# Crystals of space group Cm: locating a target effective electron mass

This entry seeks, among 8 crystals of space group Cm, one with an effective electron mass of 2.77 mₑ, within 0.10 mₑ. The effective electron mass is calculated for one candidate at a time with r2SCAN in VASP.

Each candidate's minimum direct gap, taken from earlier calculations, is shown in the following table.

```
candidate,minimum direct gap (eV)
Mg3Zn3Cd2O8,1.05
AlIn3N4,0.75
LaYSc2O6,3.92
Y2TiSiO7,4.94
LuNb2AlO8,3.77
AlGaIn2Sb4,0.36
TaNbAl2O8,4.33
Ag2HgSiTe3O,0.80
```

The choice is guided by earlier results for crystals of space group Cm: those with a larger minimum direct gap mostly have a larger effective electron mass.

For LuNb2AlO8, the first candidate, the calculation gives 1.25 mₑ. The value is below the target. A candidate with a larger minimum direct gap, TaNbAl2O8 at 4.33 eV, gives 2.76 mₑ. The search ends here, since this crystal meets the target of 2.77 mₑ.